**Locating a crystal with a given volume per atom among crystals with the corundum structure**

We search 8 crystals with the corundum structure for a volume per atom of 10.6 Å³, with a tolerance of 0.3 Å³, calculating one candidate at a time with PBEsol in the unnamed code. The following table gives the known mean atomic mass for each candidate.

```
candidate  mean atomic mass (u)
V2O3                      29.98
Ti2O3                     28.75
Rh2O3                     50.76
In2O3                     55.53
Rh2S3                     60.40
Ga2O3                     37.49
In2S3                     65.16
Al2O3                     20.39
```

For crystals with the corundum structure, previous calculations suggest that the mean atomic mass and the volume per atom tend to rise together. We choose the next candidate on that basis.

We start with In2O3. Its volume per atom is calculated to be 12.8 Å³. Too high. A lower mean atomic mass should help, so Ga2O3 is next, with a mean atomic mass of 37.49 u. It gives 9.7 Å³. To bring the value up, we pick a crystal with a higher mean atomic mass: Rh2O3, at 50.76 u. This gives 10.4 Å³. That matches the target of 10.6 Å³ within the tolerance, and the search is complete after three runs.